For Fe5B2P (I4/mcm), we want to find the biaxial strain in the (001) plane at which the maximum atomic spin moment comes to 1.92 μB, within 0.01 μB. We answer this with calculations using rev-vdW-DF2 in VASP 6.6.1. The atomic positions and cell shapes come from an earlier relaxation with PBEsol. We cannot choose any setting we like here. The only ones we can run are 0, +1.5, +3 and +4.5 %.

Our first calculation is at 0 %, and the result is 1.72 μB. A value that is too low at an extreme setting narrows the search a good deal: only the settings on one side are left. Following this, we move on to +3 %. The calculation gives 1.90 μB.

That step helped, but the target is still ahead. We continue in the same direction to +4.5 %, which gives 1.92 μB. That result lies within the tolerance, and we can stop here. The search took three runs.